For Zn2SeS (P3m1) we set out to find the strain along [11-20] under uniaxial stress at which its volume per atom reaches 21.611 Å³, within 0.020 Å³, by calculation with Stillinger-Weber in LAMMPS 22 Jul 2025. Only the settings -1.5, 0, +1.5 and +3 % were available for runs, and no values between them have been computed.

We began at 0 % and obtained 21.374 Å³.

Since stretching a crystal usually gives it more volume, and the value found so far was too low, the search shifted to +3 %, where the result was 21.611 Å³.

This lies within the tolerance, so the search ended here after two runs.